### Finding the strain along [111] under uniaxial stress that gives Si3SnC4 (P-43m) the wanted transverse strain

For Si3SnC4 (P-43m), we search for the strain along [111] under uniaxial stress that gives a transverse strain of -0.21 %, within 0.02 %. Each run uses LDA in VASP 6.6.1. The workflow accepts only -1.6, -0.8, +0.8 and +1.6 % as settings, so the answer has to come from this list.

At -0.8 %, the first calculation yields 0.11 %.

With the value too high, we turn to +0.8 %, because a crystal that is stretched in one direction usually shrinks across it. This run gives -0.11 %.

A straight line through the last two runs reaches the target at about +1.53 %. The nearest available setting is +1.6 %, which gives -0.21 %.

That is close enough to the target of -0.21 %, and the search ends.

The table gives the full list of runs in the order in which they were made.

| strain (%) | transverse strain (%) |
|---|---|
| -0.8 | 0.11 |
| 0.8 | -0.11 |
| 1.6 | -0.21 |